Calculations with PBE in VASP 6.6.1 are made, candidate by candidate, to find which of 11 crystals that contain magnesium reaches a bulk modulus of 47 GPa within 1 GPa. Earlier calculations give the volume per atom of every candidate, as listed in the following table.

| candidate | volume per atom (Å³) |
|---|---|
| Mg2Cd2TeS3 (P3m1) | 26.78 |
| CaMgC4 (Cm) | 14.32 |
| MgCdS2 (R3m) | 24.56 |
| Mg2SiSnP4 (I-4) | 23.29 |
| MgCdHg2Te3S (Pm) | 33.31 |
| Mg2ZrSnO6 (P4/mmm) | 13.44 |
| MgScAg2 (Heusler) | 19.34 |
| MgPbTeSe (R3m) | 28.16 |
| Mg6SiGe2 (Immm) | 21.80 |
| BaMgTi2O6 (Pmm2) | 14.25 |
| BaNa2MgN2O8 (P-3) | 11.76 |

Earlier results for crystals that contain magnesium show that those with a larger volume per atom mostly have a lower bulk modulus. For crystals that contain magnesium, this is used to guide the choice.

1. A value of 57 GPa is calculated for the first candidate, CaMgC4.
2. As the last value lies above the target, MgScAg2, with a larger volume per atom of 19.34 Å³, follows. It yields 73 GPa.
3. For MgScAg2, the result departs from the target, against the expected tendency. This shows that more than the volume per atom is involved. The search proceeds. With the result too high, MgCdS2 is calculated next, as its volume per atom of 24.56 Å³ is larger. The value obtained is 55 GPa.
4. A straight line through the last two results puts the target at a volume per atom of about 26.88 Å³. Of the remaining candidates, Mg2Cd2TeS3 comes nearest (26.78 Å³) and gives 47 GPa.

The crystal sought is thereby found, and no further candidates are examined.